For Si4SnC5 (R3m), the task is to tune the biaxial strain in the (0001) plane until the minimum direct gap is 3.320 eV, within 0.030 eV. Each setting is calculated with HSE06 in VASP. Before these calculations, the structures had already been relaxed with PBEsol. The calculations can be done at -1.5, 0, +1.5 and +3 % and at no other settings.

At +3 %, the starting point, the result is 3.518 eV.

The first run already used the setting at the end of the range, and its value came out too high. Only settings on one side remain, so the next run used 0 %, which gave 3.379 eV.

Taking a straight line through the last two runs, we expect the target near -1.3 %. The run at -1.5 %, the nearest setting available, gives 3.247 eV.

Settings -1.5 % and 0 % sit next to each other and their results enclose the target of 3.320 eV. Neither is close enough to count. The nearer one is 0 %, which gave 3.379 eV. Drawing a straight line between the two results, the target would be met at roughly -0.7 %.

Here is the full list of runs described in this section, in the order in which they were carried out.

| strain (%) | minimum direct gap (eV) |
|---|---|
| 3 | 3.518 |
| 0 | 3.379 |
| -1.5 | 3.247 |